Using GPAW at the PBE level, we search for the thickness of a film with (11-20) faces at which Zn2TeSe (P3m1) attains an ionisation energy of 5.48 eV, to within 0.02 eV. The calculations employ structures relaxed in advance with PBEsol. No settings other than 4.1, 6.2, 8.3 and 10.3 Å were included in the calculations.

At 10.3 Å, the first run returns 5.33 eV. With the extreme setting yielding an insufficient value in the first run, the remaining candidates all lie on a single side. The subsequent calculation at 8.3 Å returns 5.49 eV. This value meets the target within the tolerance, and no further calculations are required.